For SiC (Pnnm), runs with PBEsol in GPAW search for the pressure that brings the lattice parameter c to 3.0538 Å, within 0.0040 Å. Runs are possible only at 0, 4, 8, 12 and 16 GPa.

First run: 0 GPa, giving 3.0720 Å. The value so far is too high. Since pressure usually shortens the lattice parameters, the next run moves to 8 GPa, which gives 3.0335 Å. From the last two results, a straight line suggests roughly 3.8 GPa. The nearest choice is 4 GPa, which gives 3.0520 Å. This falls within the tolerance, so the search for 3.0538 Å ends with three runs.

Below, the runs appear in the sequence in which they were carried out.

| pressure (GPa) | c (Å) |
|---|---|
| 0 | 3.0720 |
| 8 | 3.0335 |
| 4 | 3.0520 |